The target is a mean nearest-neighbour distance of 2.1162 Å for AlPb2BiO6 (Fm-3m), with a tolerance of 0.0030 Å. The pressure is varied between runs, each calculated with SevenNet-l3i5 in SevenNet. At settings other than 0, 4, 8 and 12 GPa, no runs could be done.

At 0 GPa, the first calculation yields 2.1333 Å. The current result is too high, and pressure usually brings the atoms closer together. This fixes the side on which the next setting is chosen. At 8 GPa the calculation gives 2.0982 Å. A linear estimate from the last two results places the target near 3.9 GPa. The run is made at 4 GPa, the closest available setting, and yields 2.1145 Å. This result is close enough to the target of 2.1162 Å, so the search stops here, after three runs in total.